Which of 9 crystals that contain tungsten has a formation energy of -0.505 eV/atom, within 0.100 eV/atom? We calculate the formation energy one candidate at a time with r2SCAN in GPAW. For guidance, the known mean atomic mass of every candidate is listed here.

| candidate | mean atomic mass (u) |
|---|---|
| Ti2WSiO8 (Pm) | 36.30 |
| TaW2MoSi8 (P2/m) | 72.44 |
| HfWSi4 (Cmmm) | 79.11 |
| TaW6Mo (R-3m) | 172.49 |
| HfWSi2O8 (Imm2) | 45.54 |
| WMoC (Pca2_1) | 97.27 |
| W3C (Pnma) | 140.88 |
| Ta3WN2 (Imm2) | 125.78 |
| CrWPO (P4/nmm) | 70.70 |

The choice is guided by earlier results for crystals that contain tungsten: where the mean atomic mass is higher, the formation energy is mostly higher as well. The first candidate is HfWSi4, with a formation energy of -0.249 eV/atom. Above target, so we choose a lower mean atomic mass. CrWPO (70.70 u) gives -0.960 eV/atom. A linear estimate based on the last two results gives a mean atomic mass of about 76.08 u. Of the remaining crystals, TaW2MoSi8 is closest at 72.44 u, and its result is -0.351 eV/atom. A mean atomic mass between 70.70 u and 72.44 u is what the results so far and the search rule ask for. None of the untried candidates has one, so the search closes without a hit. The nearest value was -0.351 eV/atom, for TaW2MoSi8.